The aim of this series of runs is to find the biaxial strain in the (010) plane at which the volume per atom of MgZn2CdSi2O8 (C2) reaches 12.407 Å³, within 0.004 Å³. Each run is a MACE-MPA-0 calculation in MACE 0.3.16. The settings available for runs are -1.5, -1, -0.5 and 0 %, and each run uses exactly one of them.

The first run, at 0 %, gives 12.491 Å³. The value so far was too high, and since stretching a crystal usually gives it more volume, the search moved to -1 %, which gave 12.441 Å³. From a straight line through the previous two points, the target should lie at about -1.68 %. The run at -1.5 %, the closest setting available, returns 12.409 Å³. This is within the tolerance of the target, so the search ended here after three runs.

All of the runs discussed so far are collected in the following table, in the order in which they were made.

\begin{tabular}{lr}
\hline
strain (\%) & volume per atom (Å³) \\
\hline
0 & 12.491 \\
-1 & 12.441 \\
-1.5 & 12.409 \\
\hline
\end{tabular}